We are looking for a crystal among 12 crystals of space group R3m whose density is 5.39 g/cm³ to within 0.10 g/cm³. The density is calculated for one candidate after another, using PBE in VASP.

The table below gives the known mean atomic mass of each candidate.

| candidate | mean atomic mass (u) |
|---|---|
| Ti3Br | 56 |
| KSi2 | 32 |
| Al2Cu | 39 |
| Zn2Cl | 55 |
| MgGe3N | 51 |
| Be4TeSe3 | 50 |
| TlSi2 | 87 |
| GaBiSe3 | 103 |
| Li3GeN | 21 |
| SbSe | 100 |
| GaAsSe3 | 76 |
| TiMoSi6 | 39 |

Our choice was guided by earlier results for crystals of space group R3m, which show that those with a higher mean atomic mass mostly also have a higher density.

We start with Al2Cu. Its density is 3.70 g/cm³.

We need to bring the value up, so the next crystal should have a higher mean atomic mass. We pick GaAsSe3 (76 u) and get 5.46 g/cm³.

That matches the target of 5.39 g/cm³, and so this crystal is the one sought. The search took two runs in total.